For RuO2 (rutile), the biaxial strain in the (001) plane giving an in-plane stress of 9.77 GPa (within 1.00 GPa) is determined by PBEsol calculations in VASP 6.6.1. Calculations are available only at -3, -1.5, +1.5 and +3 %.

The first run, at −3 %, gives −14.51 GPa. The result so far is too low. The search continues on the side indicated by the fact that more stretching needs more tensile stress, with +1.5 % giving 5.85 GPa. A linear estimate from the last two runs gives about +2.4 %. The closest setting available is +3 %, which yields 10.42 GPa. This lies within the tolerance, and the search is complete.